Finding the pressure that gives Al2O3 (R-3c) a wanted lattice parameter c

Using PBEsol in VASP, we look for the pressure at which the lattice parameter c of Al2O3 (R-3c) comes to 13.012 Å, with a tolerance of 0.005 Å. For this question, the available settings are 0, 1.5, 3, 4.5 and 6 GPa, and we cannot compute any values in between.

At 4.5 GPa, our first run yields 12.932 Å.

So far the result is too low. We know that pressure usually shortens the lattice parameters. This points to 3 GPa, which yields 12.958 Å.

Drawing a straight line through the last two results, we place the target at about -0.1 GPa. At 0 GPa, the nearest setting we can use, the result is 13.014 Å.

This meets the target of 13.012 Å within the tolerance, and the search finishes after three runs.